Which biaxial strain in the (0001) plane gives Zr4N3 (R3m) the wanted density

The question for Zr4N3 (R3m) is which biaxial strain in the (0001) plane gives a density of 7.21 g/cm³ within 0.02 g/cm³. Runs with LDA in CP2K settle it. The setting can take the values -1.6, -0.8, 0, +0.8 and +1.6 %, and runs at intermediate settings are not possible.

The first run, at 0 %, gives 7.30 g/cm³.

The current result is too high, and stretching a crystal usually lowers its density. The search accordingly continues with +0.8 % and obtains 7.22 g/cm³.

That meets the target of 7.21 g/cm³ within the tolerance. The search ends after two runs.